### Band gap of Ba2ZrHfO6 (P4/mmm) as a function of biaxial strain in the (110) plane

This section determines the biaxial strain in the (110) plane for which the band gap of Ba2ZrHfO6 (P4/mmm) is 3.26 eV within 0.01 eV. All runs use PBEsol in Quantum ESPRESSO. Runs are available at -2.4, -1.6, -0.8 and 0 % and at no intermediate or further settings.

At 0 %, the first calculation gives 3.28 eV. With the first run at the edge of the range giving too high a value, the search could only move in one direction. -0.8 % was therefore used next and gave 3.26 eV. This meets the target within the tolerance. The search stops here, with two runs made in total.